This search asks which of 11 films that contain tantalum reaches a density of states near the Fermi level of 0.56 states/eV per atom, with a tolerance of 0.02 states/eV per atom. The calculations use r2SCAN in VASP 6.6.1 and treat the candidates one by one.

The mean nearest-neighbour distance of each candidate is already known from earlier calculations, and the table below lists it.

```
candidate         crystal structure    film  mean nearest-neighbour distance (Å)
TaNbRu2(110)                 P4/mmm   8.6 Å                                 2.64
TaPt3(100)                     Pmmn   4.6 Å                                 2.61
TaC(110)                zinc blende  13.6 Å                                 2.05
TaN(11-20)                  WC type   8.8 Å                                 2.15
TiTa2Si3Ge3(001)                 C2  20.0 Å                                 2.59
Ta2NbP3(10-10)                P-62m  14.8 Å                                 2.50
Ta2C(10-10)               CdI2 type  13.4 Å                                 2.16
TaSiC2(11-20)                   R3m   9.6 Å                                 1.91
TiTaAl2C4(010)                 C2/m   7.7 Å                                 2.09
TaO2(110)                  I4_1/amd   4.3 Å                                 1.92
TaAlSiC(11-20)                  R3m   7.6 Å                                 2.12
```

A helpful pattern comes from earlier results for films that contain tantalum: when the mean nearest-neighbour distance is larger, the density of states near the Fermi level is mostly higher too. We use this to decide where to look. To get started, we calculate TaN(11-20) and obtain 0.48 states/eV per atom. The result is too low. Following our rule, we turn to Ta2C(10-10), which has a larger mean nearest-neighbour distance of 2.16 Å, and obtain 0.56 states/eV per atom. This crystal therefore meets the target of 0.56 states/eV per atom within the tolerance, and the search stops after two runs.